Which of 12 crystals of three elements has a formation energy of -0.4903 eV/atom, within 0.1000 eV/atom? The formation energy is calculated with r2SCAN in VASP, one candidate at a time. Earlier calculations give the mean nearest-neighbour distance of each candidate:

| candidate | structure | mean nearest-neighbour distance (Å) |
|---|---|---|
| Ga5As2P3 | C2 | 2.38 |
| SiGeO4 | Pmma | 1.64 |
| Ta2PdO6 | P4_2/mnm | 2.00 |
| NbMo5N6 | C2/m | 2.17 |
| Hf2NbN3 | Cmcm | 2.21 |
| ZnHgSb | P4/nmm | 2.90 |
| Ti3Ta2Cu5 | P3m1 | 2.64 |
| In5Sb2P3 | R3m | 2.63 |
| GaAsO3 | R3m | 1.83 |
| Mg3ZnTe4 | P-43m | 2.72 |
| GeSn14C | F-43m | 2.61 |
| RbCu4S3 | P4/mmm | 2.46 |

In earlier results for crystals of three elements, mean nearest-neighbour distance and formation energy mostly rise together, a larger mean nearest-neighbour distance coming with a higher formation energy. The next candidate is chosen accordingly.

1. For NbMo5N6, the first candidate, the formation energy is -0.6366 eV/atom.
2. Too low. Moving to a larger mean nearest-neighbour distance, the next candidate is Hf2NbN3 (2.21 Å), which yields -1.7325 eV/atom.
3. Moving to Hf2NbN3 took the result away from the target, so the mean nearest-neighbour distance is only a rough guide. The search goes on. Since the value lies below the target, Ti3Ta2Cu5 follows, with its larger mean nearest-neighbour distance of 2.64 Å. It yields 0.1855 eV/atom.
4. Through the last two results, a straight line meets the target near a mean nearest-neighbour distance of 2.49 Å. RbCu4S3, with 2.46 Å, is closest of those left and gives -0.5387 eV/atom.

The search therefore ends here with the crystal sought.